A target band gap among crystals that contain gallium

The aim is to find which of 13 crystals that contain gallium has a band gap of 0.68 eV to within 0.09 eV. Candidates are taken one at a time and calculated with LDA (VWN) in FLEUR. Before these calculations, the structures were relaxed with a different method, PBE.

Below are the candidates together with their known mean atomic mass.

```
candidate   structure  mean atomic mass (u)
LuGaSn           Imma                121.13
Sc3GaN4        P4/mmm                 32.58
GaInN2             Cm                 53.14
AlGa4P5           R3m                 46.07
GaBSb2            R3m                 81.01
AlGaIn2As4      P-4m2                 78.25
GaBiO3           R-3c                 65.34
LiGaAg2       Heusler                 73.10
CaGa4          I4/mmm                 63.79
AlGa3O6            R3                 33.21
Al3GaP2N2          Pm                 30.08
AlGaIn2N4          Cm                 47.80
YAlGaN3          Imm2                 37.94
```

In crystals that contain gallium, as earlier results show, the band gap mostly decreases as the mean atomic mass becomes higher. This served as our guide in the search.

The search begins with AlGaIn2As4. Its band gap is 0.00 eV.

To bring the value up, we take CaGa4, which has a lower mean atomic mass (63.79 u). This gives 0.00 eV.

The last result falls short, so we go to AlGa4P5, where the mean atomic mass is lower (46.07 u). The calculation gives 1.45 eV.

A linear estimate from the last two results gives a mean atomic mass of about 55.48 u. The closest remaining candidate is GaInN2, at 53.14 u. It gives 0.34 eV.

A straight-line estimate through the latest two results gives a mean atomic mass of about 50.97 u. Of the candidates not yet calculated, AlGaIn2N4 lies nearest, at 47.80 u, and yields 0.73 eV.

This is within the tolerance of the target value, so this crystal is the one we wanted and no further candidates need to be checked.